Goal: a density of 6.293 g/cm³ for GaN (wurtzite), within 0.010 g/cm³, set by biaxial strain in the (0001) plane. All runs are r2SCAN+D3(BJ)-ATM calculations in the unnamed code. Calculations can be set up at -1.5, -0.75, 0, +0.75 and +1.5 % and at no other settings.

The first run, at +1.5 %, gives 6.015 g/cm³. The current value is too low, and stretching a crystal usually lowers its density. The search therefore moves to 0 %. The result there is 6.152 g/cm³. The last two runs, joined by a straight line, meet the target at roughly -1.54 %. The next run is at -1.5 %: 6.295 g/cm³. With this result inside the tolerance, the search ends. It took three runs.